In this section I try to find which of 8 crystals with the Heusler structure that contain copper has a formation energy of −0.131 eV/atom to within 0.020 eV/atom, calculating the formation energy of one candidate after another with PBE in SIESTA. The following table summarises the volume per atom of each candidate as known from earlier calculations.

<table>
<tr><th>candidate</th><th>volume per atom (Å³)</th></tr>
<tr><td>MgZn2Cu</td><td>14.62</td></tr>
<tr><td>CuAg2Sn</td><td>18.25</td></tr>
<tr><td>Cu2AuSn</td><td>16.47</td></tr>
<tr><td>Al2CoCu</td><td>12.53</td></tr>
<tr><td>Ni2CuSn</td><td>13.61</td></tr>
<tr><td>Al2CuAg</td><td>15.26</td></tr>
<tr><td>Al2CuRh</td><td>13.62</td></tr>
<tr><td>Al2NiCu</td><td>12.60</td></tr>
</table>

The choice of candidates was guided by earlier results for crystals with the Heusler structure that contain copper, which show that those with a larger volume per atom mostly have a higher formation energy as well. Starting with CuAg2Sn, the formation energy comes out as 0.113 eV/atom. As this is too high, a crystal with a smaller volume per atom was needed, so Cu2AuSn (volume per atom of 16.47 Å³) came next and gave 0.028 eV/atom. The last two results give a straight line that reaches the target at a volume per atom of roughly 13.14 Å³, and Ni2CuSn, whose volume per atom of 13.61 Å³ is nearest among those left, gives −0.087 eV/atom. This is too high, so the next candidate should have a smaller volume per atom: Al2NiCu, with a volume per atom of 12.60 Å³, which gives −0.458 eV/atom. Over four runs, no crystal with the desired properties turned up. According to the guiding rule and the values computed along the way, the volume per atom of the wanted crystal ought to lie between 12.60 Å³ and 13.61 Å³, but none of the remaining candidates does. The nearest value we reached was Ni2CuSn's, at −0.087 eV/atom.